The question addressed here is the biaxial strain in the (010) plane needed for the minimum direct gap of SnO (Pmn2_1) to reach 2.44 eV within 0.02 eV. It is answered by SCAN calculations run in VASP. The crystal structures used in these calculations had previously been relaxed with rVV10. Calculations are available only at -2.4, -1.2, 0, +1.2 and +2.4 %.

A first calculation at +2.4 % yields 2.50 eV.
A value that is too high at the extreme setting of the range leaves only one direction open. The search continued with +1.2 % and obtained 2.43 eV.
The run at +1.2 % gives 2.43 eV, which meets the target of 2.44 eV. The search took two runs.
An interpolation between the calculated points puts exactly 2.44 eV at about +1.37 %.